# Search for the pressure that gives TiN (rock salt) the wanted lattice parameter a

For TiN (rock salt), the pressure was sought at which the calculated lattice parameter a equals 4.2040 Å within 0.0010 Å. All runs used PBEsol in the unnamed plane-wave code. At 0, 1.5, 3 and 4.5 GPa, and at no other setting, runs could be performed.

The first run, at 4.5 GPa, gives 4.1836 Å.
Given that pressure usually shortens the lattice parameters, and that the value so far is too low, the next setting is 1.5 GPa. It gives 4.1971 Å.
From a straight line through the two most recent results, the target should be met at roughly 0.0 GPa. At 0 GPa, the nearest available setting, the result is 4.2039 Å.
With this value inside the tolerance, the search is complete.